This search looked for the thickness of a film with (110) faces that brought the electron affinity of RbCl (CsCl type) to 1.156 eV, within 0.005 eV, using PBEsol calculations in GPAW 26.7.0. The calculations could be set up only at the following settings: 8.2, 11, 13.7 and 16.5 Å.

The first calculation was done at 8.2 Å and gave 1.226 eV. Because the first run had already used an extreme setting and its value was too high, the search could only move in one direction. The next run used 11 Å, which gave 1.177 eV. Continuing the same way, the next run was made at 16.5 Å, giving 1.136 eV. Since the results at 11 Å and 16.5 Å were on either side of the target, 13.7 Å was tried next and gave 1.154 eV. Since this lay within the tolerance, the search was complete.